Among 10 crystals of space group P3m1, which one has a volume per atom of 12.74 Å³, to within 0.30 Å³? Candidates are calculated one after the other with r2SCAN+rVV10 in VASP. The following table lists the candidates and their known mean atomic mass.

| candidate | mean atomic mass (u) |
|---|---|
| In3B3P2N4 | 41.2 |
| Ga2TeSe | 86.5 |
| TaMoSeS3 | 75.3 |
| CaMn2AsP | 51.2 |
| HfSnSe3S | 94.4 |
| HfPtS4 | 83.6 |
| Pd3TeSe5 | 93.5 |
| PtSnS4 | 73.7 |
| GaInSb2 | 107.0 |
| Ge3Sn | 84.1 |

Earlier results for crystals of space group P3m1 show that those with a higher mean atomic mass mostly have a larger volume per atom. This relation is used to guide the choice of candidates. Starting with PtSnS4, the result obtained is 21.16 Å³. Being above the target, this result points to a crystal with a lower mean atomic mass. In3B3P2N4, whose mean atomic mass is 41.2 u, gives 12.81 Å³. This is the crystal that was sought, and the search concludes here.